## Which of the point defects in crystals that contain magnesium has the wanted maximum gap near the Fermi level

Among 14 point defects in crystals that contain magnesium, I looked for one with a maximum gap near the Fermi level of 1.613 eV, give or take 0.100 eV. Each candidate was calculated separately with r2SCAN in the unnamed code.

From earlier calculations we already know the distance to the site's neighbours of every candidate:

| candidate | crystal structure | defect | mean distance to neighbours (Å) |
|---|---|---|---|
| Mg2CdSe3 | Cc | As-doped, cell of 36 atoms | 2.63 |
| Mg5Zn2O7 | C2/m | In-doped, cell of 42 atoms | 2.21 |
| MgSc2GeO6 | P2_1/c | P-doped, cell of 40 atoms | 2.40 |
| MgCd2Se3 | Cmc2_1 | Sb-doped, cell of 24 atoms | 2.89 |
| Mg2PN3 | Cmc2_1 | Mn-doped, cell of 48 atoms | 2.12 |
| Mg2Zn2HgSe5 | I-4m2 | P-doped, cell of 50 atoms | 2.47 |
| Mg3BN3 | P6_3/mmc | Ga-doped, cell of 56 atoms | 1.73 |
| Mg3ZnO4 | Cmmm | Al-doped, cell of 48 atoms | 1.98 |
| MgHg3Te4 | I-42m | Ga-doped, cell of 32 atoms | 2.71 |
| Mg5ZnO6 | Amm2 | 10% Li | 2.08 |
| Mg2SiSnO6 | R3 | Ga-doped, cell of 40 atoms | 2.00 |
| Mg2GaCuSe4 | I-42m | Cl-doped, cell of 40 atoms | 2.70 |
| MgAl2O4 | spinel | P-doped, cell of 56 atoms | 2.33 |
| MgZn2Cd2S5 | R3m | P-doped, cell of 40 atoms | 2.46 |

Among point defects in crystals that contain magnesium, the earlier data show distance to the site's neighbours and maximum gap near the Fermi level mostly moving in opposite directions: a larger distance to the site's neighbours usually means a smaller maximum gap near the Fermi level. The choice of candidates follows that. The first calculation is for Cl-doped Mg2GaCuSe4. It gives 0.620 eV. The value falls short, so the search moves to a smaller distance to the site's neighbours. P-doped MgZn2Cd2S5, with 2.46 Å, comes out at 1.607 eV. It's within the tolerance, so this is the one. Total: two runs.